We want the share of Au replaced by Ag that brings the onset of strong absorption of CaAu2SiS4 (I222) to 2.563 eV. A deviation of up to 0.001 eV is accepted. The runs use PBEsol, in VASP 6.6.1. Runs are only possible at 0, 25, 50, 75 and 100 %.

The first run is at 75 %. It gives 2.394 eV. The result lies below the target, and one run gives no direction. So we also run at 50 %, which gives 2.487 eV. A linear estimate from the last two points puts the target near 30 %. We run at 25 %, the closest setting on offer, and get 2.561 eV. The change was in the right direction but too small. At 0 %, further along, we get 2.563 eV. This meets the target of 2.563 eV. We stop here.